We searched among 15 crystals that contain cadmium for one with a minimum direct gap of 2.52 eV, within 0.10 eV, calculating the minimum direct gap with HSE06 in the unnamed code for one candidate at a time.

The candidates and their formation energy, taken from earlier calculations, are summarised in the following table.

```
candidate	formation energy (eV/atom)
HgCdTe2 (P3m1)	-0.436
CdPb2SeS2 (P-3m1)	-0.579
CdAg2SiS4 (I-42m)	-0.569
CdAg2GeSe2S2 (Fmm2)	-0.420
Al2CdTe4 (P-42m)	-0.587
HfCdN2 (I4_1/amd)	-0.768
Mg2ZnCdSe4 (I-42m)	-1.111
ZrCdO3 (R-3)	-2.562
SrCd2O3 (Cmmm)	-1.406
CdSiP2 (I-42d)	-0.278
CdO (R3m)	-1.023
Cd2SiO4 (I4/mmm)	-1.643
Cd2Sn2AsP3 (C2)	-0.176
Mg2CdSe3 (Cc)	-1.197
MgCdS2 (P4/mmm)	-1.095
```

The choice of candidates was guided by earlier results for crystals that contain cadmium, in which a higher formation energy mostly goes together with a smaller minimum direct gap. The first candidate, CdAg2GeSe2S2, gives a minimum direct gap of 1.14 eV. This is below the target, so we turned to a crystal with a lower formation energy, namely Mg2ZnCdSe4 (-1.111 eV/atom), which gives 2.64 eV. Going by a linear estimate through the last two results, the target lies at a formation energy near -1.056 eV/atom. Among the remaining crystals, CdO is closest with -1.023 eV/atom, and it gives 1.07 eV. The value falls short of the target, and we therefore selected MgCdS2, whose formation energy of -1.095 eV/atom is lower. Its calculation gives 2.50 eV. This candidate is accordingly the crystal in question, which brought the search to an end.